Search over strain along [1-100] under uniaxial stress for a chosen transverse strain of Cs3BiSbBr9 (P3m1)

The question is which strain along [1-100] under uniaxial stress brings the transverse strain of Cs3BiSbBr9 (P3m1) to 0.7 %, within 0.1 %. Each run uses PBE in VASP 6.6.1. The search is limited to runs at -2.4, -1.2, +1.2 and +2.4 %.

The first run, at +1.2 %, gives -0.3 %.

It is known that a crystal that is stretched in one direction usually shrinks across it. With the current value too low, the next setting is -1.2 %, giving 0.3 %.

A straight line through the last two runs reaches the target at about -2.8 %. The nearest available setting, -2.4 %, gives 0.7 %.

The result lies within tolerance, and the search is complete after three runs.